**Picking one of the crystals of two elements by its longitudinal speed of sound**

We have 9 crystals of two elements. We want one with a longitudinal speed of sound of 3.46 km/s, give or take 0.20 km/s. Each candidate is calculated in turn, using PBE+D3 in GPAW 26.7.0.

We already know the volume per atom of every candidate from earlier calculations. Here they are.

| candidate | volume per atom (Å³) |
|---|---|
| GaSb (wurtzite) | 29.3 |
| InSb (wurtzite) | 35.2 |
| MgO (rock salt) | 9.4 |
| CaHg (CsCl type) | 26.5 |
| AlSb (wurtzite) | 29.5 |
| Mg2Ge (antifluorite) | 21.2 |
| GaP (zinc blende) | 20.9 |
| GaAs (zinc blende) | 23.5 |
| Mg2Si (antifluorite) | 20.7 |

For crystals of two elements, past results show a trend. When the volume per atom is larger, the longitudinal speed of sound is mostly lower. We let this guide the search.

We begin with Mg2Ge. Its calculated longitudinal speed of sound is 5.96 km/s. Too high, so the next pick has a larger volume per atom. That is GaSb, at 29.3 Å³, and it comes out at 4.03 km/s. Fit a straight line to the last two points. The target falls at a volume per atom of roughly 31.7 Å³. We pick AlSb (29.5 Å³), the nearest one left. We get 4.69 km/s. The value for AlSb went the wrong way. A rule of thumb is only a tendency. Clearly the volume per atom is not the whole story. We keep searching. Since the value exceeds the target, the next candidate should have a larger volume per atom. This is InSb, at 35.2 Å³, which yields 3.52 km/s. That is our crystal. In total we made four runs.